This section describes a search among 12 crystals of space group Cm for a formation energy of −0.12 eV/atom (tolerance 0.03 eV/atom). Candidates were calculated sequentially with PBEsol in Quantum ESPRESSO.

The mean atomic mass of each candidate is already known and is listed below.

| candidate | mean atomic mass (u) |
|---|---|
| In3SbAs2 | 102.7 |
| AlGa2In2As4P | 72.7 |
| Cd4TeSe2S | 95.9 |
| In5As4P | 90.5 |
| Al3Ga2InAs3P3 | 54.4 |
| Y3Al3In2N8 | 43.1 |
| Mn2ZnCdTe4 | 99.8 |
| Al2GaAsP2 | 43.4 |
| VW2SiGe5 | 90.0 |
| AlInSbP | 73.6 |
| YSc3GaInN6 | 41.0 |
| Al3Ga3InP7 | 44.4 |

For crystals of space group Cm, earlier calculations indicate that the formation energy is mostly higher where the mean atomic mass is higher. This relation informed the order in which candidates were examined.

For Y3Al3In2N8, taken first, the result is −0.99 eV/atom. The value lies below the target. The next candidate, In3SbAs2, has a higher mean atomic mass of 102.7 u and yields −0.14 eV/atom. This crystal meets the requirement, and no further candidates were examined.